Adjusting the share of B replaced by C to set the lattice parameter a of ThTiB4 (Cmmm)

We want to find the share of B replaced by C at which ThTiB4 (Cmmm) has a lattice parameter a of 7.4788 Å, give or take 0.0090 Å. The runs use PBEsol in the unnamed code. Only the settings 0, 3.12, 6.25 and 12.5 % can be computed, and the search is restricted to these values.

Our starting point is 6.25 %, which gives 7.4624 Å. Too low so far. We need a second point to see the trend, and a run at 3.12 % gives 7.5091 Å. This search finds no suitable setting. The results for 3.12 % and 6.25 % lie on opposite sides of 7.4788 Å, and neither is within the tolerance. The nearer is 6.25 %, at 7.4624 Å. If the result changes linearly between them, the target corresponds to about 5.2 %.